For PdPt3Si4 (Pm), the biaxial strain in the (010) plane giving a volume per atom of 15.32 Å³ within 0.02 Å³ is sought by calculation (MACE-MPA-0, MACE 0.3.16). Settings that can be run are limited to -2, -1, 0, +1 and +2 %.

Starting at +1 %, the result is 15.19 Å³.
Value too low at this point. Because stretching a crystal usually gives it more volume, the correction points toward +2 %. Run at +2 %: 15.31 Å³.
That meets the target 15.32 Å³ within tolerance. Search stopped after two runs.